### How I found the biaxial strain in the (11-20) plane for a chosen volume per atom in Al4Ag (P-6m2)

I searched for the biaxial strain in the (11-20) plane at which the volume per atom of Al4Ag (P-6m2) comes to 16.310 Å³, with a tolerance of 0.030 Å³, running PBEsol in VASP. I can only run the calculations at -2, -1, 0, +1 and +2 %, so the answer has to come from one of those settings.

I started at +1 % and got 16.395 Å³. The current value is too high. I went to 0 % because stretching a crystal usually gives it more volume, and that run returned 16.328 Å³. With 16.328 Å³ at 0 %, the target of 16.310 Å³ is met after two runs.